Among 8 crystals that contain oxygen, I looked for one with a Young's modulus of 220 GPa to within 6 GPa. The calculations were done with MACE-MPA-0 in MACE, one candidate at a time. Earlier calculations give the formation energy for every candidate, as follows:

| candidate | formation energy (eV/atom) |
|---|---|
| Ba2NaCu2AgO4 (P-1) | -1.50 |
| Mg2ZnCdO4 (I4/mmm) | -1.97 |
| Ba2ZrNbO6 (Fm-3m) | -3.13 |
| ZnCu2SnO4 (I-4) | -1.06 |
| SrRuSO2 (P4/mmm) | -1.31 |
| SrCaZr2O6 (Cmmm) | -3.35 |
| LaYCu2Te2O2 (P4mm) | -1.92 |
| AlGa4In3O12 (P-3m1) | -1.99 |

For crystals that contain oxygen, earlier results suggest that the formation energy and the Young's modulus mostly move in opposite directions: a higher formation energy tends to mean a lower Young's modulus. I chose the candidates with this in mind. I started with AlGa4In3O12, which gave 179 GPa. The value is too low, so the next choice was Ba2ZrNbO6, whose formation energy is lower at -3.13 eV/atom. It came out at 194 GPa. Since the result is below the target, I moved to a lower formation energy and took SrCaZr2O6 (-3.35 eV/atom), which gave 216 GPa. That matches the target of 220 GPa within the tolerance, so this is the crystal I was looking for. It took three runs to find it.